The aim here is to find the pressure at which the band gap of Na4Br3Cl (Pm-3m) reaches 4.27 eV, within 0.01 eV. This is done with calculations using LDA in FLEUR MaX-R8.1. A separate method, PBEsol, was used to relax the crystal structures before these calculations were made. It should be kept in mind that runs are possible only at 0, 0.5, 1, 1.5 and 2 GPa.

The search starts at 0 GPa, where the result is 4.03 eV. Since the first result was too low and it came from the setting at the very end of the range, the search had to move in the only direction left. This led to 0.5 GPa, which gave 4.09 eV.

The last two results suggest, using a straight line, that the target lies at about 2.00 GPa. The run at 2 GPa, the nearest available setting, gives 4.27 eV. With this value inside the tolerance, the search is finished.